Calculations with PBEsol in GPAW 26.7.0 are used to find the share of Se replaced by S at which the mean nearest-neighbour distance of ZrHfSnSe6 (single layer) comes to 2.534 Å, within 0.004 Å. The available runs cover 0, 16.7, 66.7, 83.3 and 100 % and nothing in between.

At 66.7 %, the first calculation yields 2.542 Å. To see which way the value moves after a first result that is too high, we add a run at 0 % and obtain 2.640 Å.

That was the wrong direction, so the next run is at 100 %, on the other side. It gives 2.514 Å. A linear estimate based on the last two runs lands at about 84 %, so the next run uses 83.3 %, the nearest available setting. It gives 2.533 Å. This lies close enough to the target to end the search.